Calculations with PBE+D3(BJ) in GPAW seek the pressure at which the lattice parameter a of Na2O (antifluorite) equals 5.2419 Å, within 0.0200 Å. The possible settings are 0, 5, 10 and 15 GPa. Values between them were not calculated.

A first calculation at 0 GPa yields 5.4891 Å. The result so far was too high. Since pressure usually shortens the lattice parameters, the next run used 10 GPa. It gave 5.2400 Å.

This is within the tolerance, and the search ended. Exactly 5.2419 Å would lie at about 9.92 GPa, interpolated between the runs.